Using VASP with PBE+D3(BJ), we search for the pressure at which the lattice parameter a of Sb2Te3 (C2/m) equals 14.986 Å to within 0.020 Å. Keep in mind that runs are possible at 0, 1, 2 and 4 GPa and at no other settings.

We start with 1 GPa and obtain 15.042 Å. We know that pressure usually shortens the lattice parameters. With the current value too high, this points to 4 GPa as the next setting, and the run there gives 14.862 Å. A linear estimate from the last two runs points to about 1.9 GPa. The nearest setting we can use is 2 GPa, and it gives 14.943 Å. The search ends without a matching setting. The settings 1 GPa and 2 GPa are neighbours, and the target of 14.986 Å lies between their results, but neither result falls within the tolerance. The closer of the two is 2 GPa, with 14.943 Å. A straight line between the two results would reach the target at about 1.6 GPa.